Search over biaxial strain in the (0001) plane for a prescribed band gap of ZnSiO3 (R32)

At which biaxial strain in the (0001) plane does ZnSiO3 (R32) attain a band gap of 2.730 eV, within a tolerance of 0.020 eV? Calculations with PBEsol in SIESTA are used to answer this. The crystal structures used in these calculations had previously been relaxed with PBE. The set of admissible settings is restricted to -1, 0, +1 and +2 %.

An initial calculation at 0 % yields 3.044 eV. The value exceeds the target, but one run alone does not indicate the direction of change. A second calculation at +1 % gives 2.900 eV. From the last two points, a linear estimate puts the target at roughly +2.2 %. Using +2 %, the nearest available setting, the calculation gives 2.727 eV. This value agrees with the target of 2.730 eV within the tolerance, so no further run is required.